Runs with PBEsol in VASP 6.6.1 search for the strain along [001] under uniaxial stress that brings the density of GeSn5N8 (F-43m) to 7.20 g/cm³, within 0.01 g/cm³. The available settings are -3, -1.5, 0, +1.5 and +3 %, and nothing in between can be run.

The first run, at 0 %, gives 7.29 g/cm³. So far the result is too high, and stretching a crystal usually lowers its density. That points to +3 %, which gives 7.21 g/cm³. This lies within the tolerance. Done in two runs.